Among 10 crystals of space group C2/m, we search for a maximum atomic spin moment of 1.839 μB, with a tolerance of 0.080 μB. The maximum atomic spin moment is calculated for one candidate after another, with WC in SIESTA. For each candidate, the mean nearest-neighbour distance is already known from earlier calculations. The table shows these values.

```
candidate  mean nearest-neighbour distance (Å)
Mn3Zn2O8                                1.8889
Co3Bi2S2                                2.3128
Mg2Mn3O8                                1.9031
Mn3Cd2O8                                1.9287
Mn3Hg2O8                                1.9342
Hf3VO8                                  1.9905
Nb3VO8                                  2.0038
Ti3VO8                                  1.9247
MnCuO2                                  1.8593
Ca2Mn3O8                                1.9368
```

I used a trend from earlier results for crystals of space group C2/m. In these, a larger mean nearest-neighbour distance mostly comes with a smaller maximum atomic spin moment.

1. Our first candidate is Mn3Hg2O8, with a calculated maximum atomic spin moment of 2.735 μB.
2. Since the result is too high, we look for a larger mean nearest-neighbour distance. Nb3VO8 has 2.0038 Å. Its result is 1.816 μB.

The value is close enough to 1.839 μB. This crystal is the answer.